### Screening crystals of two elements for a target density

A search was undertaken among 12 crystals of two elements for a density of 20.7 g/cm³, within 0.5 g/cm³. Candidates are treated individually, with PBEsol in Quantum ESPRESSO.

Each candidate's mean atomic mass, known beforehand, is given in the following table.

```
candidate,structure,mean atomic mass (u)
Ta2N,I4_1/amd,125.3
V2C,Pbcn,38.0
Pd3Pt5,I4/mmm,161.8
W7Mo,Pm-3,172.9
Mg3Cu5,Amm2,48.8
Nb7Mo,I4/mmm,93.3
AuPt3,Cu3Au type,195.6
InAs,rock salt,94.9
Ru2B3,P6_3/mmc,46.9
MoB4,Immm,27.8
CaGe,Cmcm,56.4
PdF2,P4_2/mnm,48.1
```

For crystals of two elements, a higher mean atomic mass has mostly been accompanied by a higher density in earlier results. This relation is used to direct the search. The search started from V2C, for which the calculated density is 5.9 g/cm³. The result lies below the target. Accordingly, W7Mo was selected, whose mean atomic mass of 172.9 u is higher. Its calculation yielded 18.1 g/cm³. Since the value falls short of the target, the next candidate was chosen with a higher mean atomic mass. This is AuPt3, at 195.6 u, and the result was 21.0 g/cm³. The calculation for AuPt3 gave 21.0 g/cm³, which meets the target. This completes the search after three runs.